Which of 12 crystals that contain magnesium has an effective hole mass of 0.32 mₑ, within 0.04 mₑ? To answer this, the effective hole mass is calculated for one candidate at a time with PBEsol in SIESTA.

The following table lists the band gap of the candidates, drawn from calculations carried out earlier.

```
candidate          band gap (eV)
MgZnCdS3 (P3m1)              1.8
Mg3Zn4O7 (Imm2)              1.7
Mg3CdTeS3 (P3m1)             1.0
MgZnSiO4 (Imma)              3.1
Mg5Te4Se (I-4)               2.3
MgPb2SeS2 (P-3m1)            0.4
Mg2ZnHg3O6 (C2/m)            1.4
Mg2ZnO3 (C2/m)               3.0
Y4MgZnS8 (F-43m)             1.0
Mg3Hg2Se5 (I-4m2)            0.7
Mg2Zn5CdO8 (P1)              1.1
MgZn3O4 (Cm)                 1.4
```

For crystals that contain magnesium, previous results indicate that the band gap and the effective hole mass tend to rise together, a larger band gap mostly accompanying a larger effective hole mass. The next candidate is chosen with this in mind. The first calculation, for Mg2Zn5CdO8, yields 0.66 mₑ. The result is above the target, which points to a crystal with a smaller band gap. MgPb2SeS2, whose band gap is 0.4 eV, gives 0.23 mₑ. A straight line through the last two results puts the target at a band gap of about 0.5 eV. Of the candidates left, Mg3Hg2Se5 comes closest (0.7 eV), and it gives 0.31 mₑ. This crystal matches the target within the tolerance and is the one sought.